Here we search for the pressure that brings the lattice parameter c of ZnSe (wurtzite) to 6.4226 Å, to within 0.0060 Å. Each trial is a calculation with PET-OMAD-S in UPET 0.3.1. Only 0, 1, 2, 3 and 4 GPa are available as settings for the runs, and any answer must be chosen from among them.

At 3 GPa, the starting point of the search, the result is 6.4494 Å. Since the result so far is too high and since pressure usually shortens the lattice parameters, the sensible next step is 4 GPa. Running it gives 6.4239 Å. The result lies within the tolerance, which means the search is finished. Reaching 6.4226 Å took two runs.